Which of the crystals that contain sodium reaches the target effective hole mass

Among 12 crystals that contain sodium, we look for an effective hole mass of 0.89 mₑ, within 0.10 mₑ, and run PBEsol in VASP 6.6.1 on one candidate at a time.

The table below lists the band gap of every candidate from earlier calculations.

| candidate | band gap (eV) |
|---|---|
| Na2NbSbO6 (P4/mmm) | 1.009 |
| Na4SrSe2I2 (P4/mmm) | 2.081 |
| Na2CdS2 (Ibam) | 1.714 |
| Na6I5Cl (C2/m) | 3.478 |
| Na2Ga2Si3GeO12 (P1) | 3.892 |
| Na2TeO3 (P321) | 3.009 |
| NaAg7O4 (R-3m) | 0.694 |
| NaAg3S2 (Ibam) | 1.516 |
| NaBO2 (P2_1/c) | 4.248 |
| NaLaMg4As4 (P2/m) | 0.834 |
| Na2CdSiS4 (I-42m) | 1.807 |
| NaCaP (P-62m) | 1.276 |

The choice follows a trend in earlier results for crystals that contain sodium: a larger band gap usually comes with a larger effective hole mass.

The search starts with NaCaP and yields 0.44 mₑ. Too low. The next candidate, Na2CdS2, has a larger band gap (1.714 eV) and yields 0.62 mₑ. A linear estimate from the last two results suggests a band gap of about 2.371 eV. Among those left, Na4SrSe2I2 is closest with 2.081 eV. Its result is 0.86 mₑ. The calculation on Na4SrSe2I2 gives 0.86 mₑ, which meets the target of 0.89 mₑ. The search ends after three runs.